We search 12 crystals that contain lithium for one whose effective hole mass equals 3.2 mₑ within 0.1 mₑ. Each candidate in turn gets a calculation with r2SCAN in VASP. Before these calculations, the crystal structures were relaxed with PBE. The table below lists the minimum direct gap of every candidate, taken from earlier calculations.

| candidate | minimum direct gap (eV) |
|---|---|
| LiMgP (P-62m) | 1.1 |
| Li2AlGaO4 (C2/m) | 5.5 |
| NaLiSO4 (P6_3) | 5.6 |
| Na3Li3Bi2 (P3m1) | 0.6 |
| CaLi3MnP3 (R-3) | 0.6 |
| Li2TiWO6 (Pmm2) | 2.3 |
| Na3Li3Sb2 (P3m1) | 1.5 |
| Li4AgCl5 (R-3m) | 3.9 |
| LiAgSO4 (P6_3) | 3.3 |
| Li6Se2ICl (P4/mmm) | 4.0 |
| Li2TaSbO6 (R-3) | 3.8 |
| LiNbO3 (R3c) | 3.9 |

Among crystals that contain lithium, a larger minimum direct gap mostly goes with a larger effective hole mass, as earlier results show. The search uses this to choose its candidates. We begin with LiNbO3 and obtain 1.9 mₑ. The value falls short, so the search moves to a larger minimum direct gap. NaLiSO4, at 5.6 eV, returns 3.2 mₑ. This value meets the target of 3.2 mₑ, so the search has found its crystal.